# Matching a required longitudinal speed of sound within a set of crystals that contain barium

Using MACE-MPA-0 in MACE 0.3.16, the longitudinal speed of sound is calculated for one candidate after another, in order to find which of 10 crystals that contain barium reaches 5.92 km/s within 0.10 km/s. Earlier calculations provide the volume per atom for every candidate, as shown below.

```
candidate     structure  volume per atom (Å³)
BaSrRu2O6         Fm-3m                  13.0
Ba2SrHf2TiO9       Cmmm                  14.0
Ba2LaCu2BiO7       Pmm2                  15.7
Ba2O3            I4_1md                  19.6
BaSrTiSnO6        F-43m                  13.4
Ba2LaNbO6         Fm-3m                  16.9
Ba2BiPO6          Fm-3m                  14.1
BaTeO4           I4_1/a                  18.0
Ba3GaO5          I4/mcm                  18.1
BaGe5            P6/mmm                  23.3
```

Among crystals that contain barium, the longitudinal speed of sound has in earlier results mostly fallen as the volume per atom rises, and the search is guided accordingly.

1. The first candidate is Ba2O3, whose longitudinal speed of sound comes out as 3.81 km/s.
2. Since the value is too low, a candidate with a smaller volume per atom is chosen, namely BaSrTiSnO6 (13.4 Å³). The calculation gives 6.75 km/s.
3. The last two results suggest, by a linear estimate, a volume per atom of about 15.2 Å³. Ba2LaCu2BiO7 is closest among those left, at 15.7 Å³. It yields 4.71 km/s.
4. A straight line through the last two results puts the target at a volume per atom of about 14.3 Å³. Of the crystals left, Ba2BiPO6 comes nearest, with 14.1 Å³. It gives 5.35 km/s.
5. As the value falls short of the target, the next candidate should have a smaller volume per atom. This is Ba2SrHf2TiO9, at 14.0 Å³, which gives 6.38 km/s.

Since the required volume per atom should lie between 14.0 Å³ and 14.1 Å³, as the results and the guiding rule indicate, and since no untried candidate has a volume per atom in that interval, the search closes without a result. The closest value found was Ba2SrHf2TiO9's, 6.38 km/s.